Searching among antimony-doped crystals that contain silicon for a target substitution energy

Calculations with r2SCAN in VASP 6.6.1 are used to identify which of 12 antimony-doped crystals that contain silicon has a substitution energy of 4.05 eV, to within 0.20 eV. They are done one candidate at a time. For each candidate, the change in volume per atom has already been calculated. These values are collected in the following table.

| candidate | crystal structure | defect | change in volume (%) |
|---|---|---|---|
| MgSiN2 | Pna2_1 | Sb-doped, cell of 32 atoms | 3.7 |
| Si5Ge7 | P3m1 | Sb-doped, cell of 36 atoms | 1.9 |
| NiPt4Mo2Si5 | Pm | Sb-doped, cell of 24 atoms | 2.4 |
| CdSiP2 | I-42d | Sb-doped, cell of 32 atoms | 3.1 |
| Si7Ge9 | P3m1 | Sb-doped, cell of 48 atoms | 1.2 |
| Si4Ge3Sn | Cm | Sb-doped, cell of 32 atoms | 0.2 |
| Si3Ge2C | P3m1 | Sb-doped, cell of 24 atoms | 2.7 |
| SiC | P6_3mc | Sb-doped, cell of 32 atoms | 3.1 |
| TiSi4C5 | R3m | Sb-doped, cell of 40 atoms | 2.4 |
| SiGe | P3m1 | Sb-doped, cell of 24 atoms | 2.0 |
| FeSi | CsCl type | Sb-doped, cell of 32 atoms | 3.2 |
| SiGe3 | P3m1 | Sb-doped, cell of 36 atoms | 1.7 |

For antimony-doped crystals that contain silicon, earlier results indicate that a larger change in volume per atom mostly goes with a higher substitution energy, and the choice of candidates is guided by this.

The first candidate is Sb-doped SiGe3, and its substitution energy comes out as 1.01 eV.

The value is below the target, which points to a larger change in volume per atom. Accordingly, Sb-doped CdSiP2 (change in volume per atom 3.1 %) is calculated and gives 2.30 eV.

This is too low, so a crystal with a larger change in volume per atom is chosen next: Sb-doped MgSiN2, with a change in volume per atom of 3.7 %. It gives 6.88 eV.

According to a straight line through the last two points, the target lies at a change in volume per atom of about 3.3 %. The remaining candidate closest to this is Sb-doped FeSi (3.2 %), giving 4.10 eV.

The result falls within the tolerance, and the search among the crystals stops here after four runs.